The aim is to find the pressure that brings the shear modulus of Ag (fcc) to 45.5 GPa within 0.7 GPa. We calculate this with PBEsol in Quantum ESPRESSO. We compute this quantity only at 0, 3, 6 and 9 GPa.

The search begins at 0 GPa, which yields 35.9 GPa. The search starts at one end of the range, where the value turns out too low. The remaining settings all lie on one side, and the run with 3 GPa returns 40.0 GPa.

Drawing a straight line through the two latest results places the target at about 7.0 GPa. At the nearest setting, 6 GPa, we find 43.9 GPa. The last step goes the right way but not far enough, so we continue to 9 GPa, which gives 47.6 GPa. The search ends without a match. Setting 6 GPa gives the closest result, 43.9 GPa, while the target of 45.5 GPa falls between the values for 6 GPa and 9 GPa. Interpolating linearly, we estimate that the target corresponds to about 7.3 GPa.

The table below lists all runs described above in the order in which we performed them.

| pressure (GPa) | shear modulus (GPa) |
|---|---|
| 0 | 35.9 |
| 3 | 40.0 |
| 6 | 43.9 |
| 9 | 47.6 |